**The volume per atom of GaAlAs2 (Pmc2_1) as a function of the share of As replaced by P**

Using tblite with GFN1-xTB, we search for the share of As replaced by P at which the volume per atom of GaAlAs2 (Pmc2_1) equals 22.31 Å³ to within 0.06 Å³. For this question, results are available only for 0, 25, 50 and 75 %.

At 25 %, the first calculation yields 22.48 Å³. That lies above the target. To see which direction helps, we add a run at 0 %, and obtain 22.79 Å³. Fitting a straight line to the last two points, we expect the target at roughly 39 %. The closest available choice, 50 %, yields 22.18 Å³. At this point the search stops. The results for 25 % and 50 %, two adjacent settings, enclose the target of 22.31 Å³, but neither is within the tolerance, and no setting lies between them. Of the two, 50 % comes closest with 22.18 Å³. Interpolating linearly, one would expect the target near 39 %.